To locate the biaxial strain in the (0001) plane giving a minimum direct gap of 1.56 eV (within 0.03 eV) for WSeS (P-6m2), a series of GFN1-xTB calculations was run in tblite 0.8.0. The grid of settings comprised 0, +1.5, +3 and +4.5 % only.

The initial setting was 0 %, giving 1.79 eV.

A value that was too high came from the first run, which used an extreme setting. The remaining settings all lay on one side, so +3 % was taken next, with a result of 1.33 eV.

According to a linear estimate based on the last two runs, the target lay at about +1.5 %. The next run was therefore made at +1.5 %, giving 1.55 eV.

The value was within the tolerance, and the search was complete after three runs.